**Locating a desired value of minimum direct gap among crystals that contain carbon**

The question is which of 10 crystals that contain carbon has a minimum direct gap of 2.780 eV, within 0.100 eV. The minimum direct gap is calculated with G0W0@PBE in ABINIT 10.8.3, one candidate at a time. The underlying structures are those obtained from an earlier relaxation with PBEsol. The table below gives the known mean atomic mass of every candidate.

| candidate | structure | mean atomic mass (u) |
|---|---|---|
| SiC | zinc blende | 20 |
| Si2GeC3 | P3m1 | 27 |
| Si2PbC3 | P3m1 | 50 |
| K2PtC2 | P-3m1 | 59 |
| HfSiC2 | P3m1 | 58 |
| TiSiC2 | P3m1 | 25 |
| SiC | wurtzite | 20 |
| Cs2PtC2 | P-3m1 | 97 |
| TiC | zinc blende | 30 |
| SiC3 | P-4m2 | 16 |

Earlier results for crystals that contain carbon show that those with a higher mean atomic mass mostly have a smaller minimum direct gap, and this trend guided the choice. For Si2PbC3, the first crystal calculated, the minimum direct gap is 1.804 eV. The result lies below the target, and the search moves to a lower mean atomic mass. For TiC (30 u) the calculation yields 0.688 eV. The result for TiC moved away from the target, contrary to the rule of thumb, which shows that the mean atomic mass is not the only factor. Since the value falls short of the target, the next candidate is SiC3, whose mean atomic mass is lower at 16 u. Its result is 2.740 eV. Its result meets the target of 2.780 eV within the tolerance, which identifies it as the crystal sought.